### Finding the strain along [100] under uniaxial stress for a target minimum direct gap in Zr2HfSiO8 (C2/m)

This search concerns Zr2HfSiO8 (C2/m) and its minimum direct gap. The target is 2.93 eV, with a tolerance of 0.01 eV. The setting to vary is the strain along [100] under uniaxial stress, and the runs use MS2 in VASP 6.6.1. The only settings that can be computed are -3, -2, -1 and 0 %.

We begin with a run at −1 %. This gives 2.84 eV.

This value is too low. One run does not show which way to go. A second run is therefore made at −3 %. It gives 2.95 eV.

The results at −3 % and −1 % bracket the target. So −2 %, between these two, is tried next. It gives 2.90 eV.

No available setting meets the target. The results for −3 % and −2 % lie on either side of 2.93 eV. Both miss the tolerance. The closest is −3 %, which gives 2.95 eV. Straight-line interpolation puts the target at about −2.6 %.

Here is the complete list of runs described above. They appear in the order in which they were carried out.

```
strain (%)  minimum direct gap (eV)
−1                             2.84
−3                             2.95
−2                             2.90
```